Aim: find the pressure at which RbLaCuO3 (Imm2) has a lattice parameter a of 3.64 Å, within 0.01 Å. Calculations with MACE-MPA-0 in MACE. Runs can be set up at 0, 2, 4, 6 and 8 GPa. Intermediate settings are not possible.

At 4 GPa the first run gives 3.66 Å. With the value too high, 6 GPa is taken next, since pressure usually shortens the lattice parameters. Obtained: 3.63 Å. The target was 3.64 Å, and this result is within tolerance. Done. Exactly 3.64 Å would lie at about 5.33 GPa, interpolated from the runs.